**Identifying crystals that contain oxygen with a target effective electron mass**

The aim is to identify, from 12 crystals that contain oxygen, a crystal whose effective electron mass equals 0.410 mₑ with a tolerance of 0.040 mₑ. Candidates are calculated one after another with PBE+D3(BJ) in CP2K. Prior to these calculations, all structures were relaxed using PBEsol. Previously computed values of the minimum direct gap are collected for all candidates in the following table.

```
candidate         minimum direct gap (eV)
Li5AsO (F-43m)                      0.425
MgZn2CdO4 (Cm)                      0.889
NaCu7O4 (C2/m)                      0.867
Li2Sn2O5 (Ccc2)                     2.123
Mg2ZnO3 (C2/m)                      3.414
Li5PO (F-43m)                       0.631
Mg2ZnCdO4 (R-3m)                    1.792
K3NaTe2O6 (P-3)                     3.807
Mg2ZnCdO4 (Pmm2)                    2.100
SnO2 (P6_3/mmc)                     1.600
BaO2 (I4/mmm)                       2.193
Al3GaO6 (R3)                        4.879
```

For crystals that contain oxygen, earlier data suggest that the effective electron mass is mostly larger where the minimum direct gap is larger, which is used to direct the search.

Mg2ZnCdO4 (R-3m) is calculated first and gives 0.252 mₑ.

Since the result lies below the target, the next candidate should have a larger minimum direct gap. The choice is BaO2 (2.193 eV), giving 0.551 mₑ.

From a linear estimate through the last two points, the target should lie at a minimum direct gap of approximately 2.004 eV. We therefore calculate Mg2ZnCdO4 (Pmm2) (2.100 eV), the nearest remaining candidate, obtaining 0.239 mₑ.

With the value too low, a larger minimum direct gap is sought, and Li2Sn2O5 (2.123 eV) is selected. It returns 0.430 mₑ.

As this matches the target within the tolerance, the crystal sought has been found and the search terminates.